## Finding the share of Ag replaced by Cu at which Ag (fcc) reaches the wanted transverse speed of sound

I search for the share of Ag replaced by Cu that gives Ag (fcc) a transverse speed of sound of 1.76 km/s, within 0.04 km/s. The runs use EAM in LAMMPS 22 Jul 2025. I can run the calculations at 0, 25, 62.5, 75 and 100 % and at no other settings.

At 100 %, the first run comes out at 2.32 km/s.

The first run was made at an extreme of the available settings, and the value obtained was too high. Only the settings on one side therefore remain, and 75 % is taken next. It gives 2.29 km/s.

That is the right direction, but not yet far enough. At 62.5 %, further on, I get 2.26 km/s.

Since the last step goes the right way without getting there, I try 25 %, further on, and get 1.89 km/s.

The linear estimate from the last two runs puts the target at about 12 %. At 0 %, the closest setting I can use, the value is 1.68 km/s.

Although 1.76 km/s falls between the results for the neighbouring settings 0 % and 25 %, neither of them comes within the tolerance, so the search ends without a match. Of the two, 0 % comes closest with 1.68 km/s, and interpolating linearly between them puts the target near 10 %.